For ZnTe (zinc blende), the aim was to find the biaxial strain in the (001) plane at which the density reaches 5.479 g/cm³, to within 0.005 g/cm³. The calculations were made with PBE in VASP 6.6.1. Please keep in mind that the runs are restricted to -1, -0.5, 0, +0.5 and +1 %.

A first run at 0 % gave a value of 5.431 g/cm³. It is known that stretching a crystal usually lowers its density. As the value was too low, the next run used -0.5 %, and the result was 5.455 g/cm³. On a straight line through the two latest runs, the target falls at about -1.00 %. The run at -1 %, the closest available, gave 5.482 g/cm³. As this is within the tolerance, no further runs were needed. The search took three runs in total.

The following table summarises each run in turn, from first to last.

| strain (%) | density (g/cm³) |
|---|---|
| 0 | 5.431 |
| -0.5 | 5.455 |
| -1 | 5.482 |